Search over biaxial strain in the (10-10) plane for a target density in Sb (R-3m)

At which biaxial strain in the (10-10) plane does the density of Sb (R-3m) come to 6.733 g/cm³, within 0.020 g/cm³? We answer this with calculations using PBEsol in the unnamed code. The setup permits runs at -2, -1, 0, +1 and +2 %. No intermediate or further settings enter the calculation.

The first run, at 0 %, gives 6.780 g/cm³.

The current value is too high. Since stretching a crystal usually lowers its density, the search moves to +1 %, which gives 6.699 g/cm³.

Neither 0 % nor +1 % gives a result within the tolerance, although the target of 6.733 g/cm³ lies between them and no setting exists in between. The closer of the two is +1 % with 6.699 g/cm³. Drawing a straight line between both results, we estimate +0.6 %.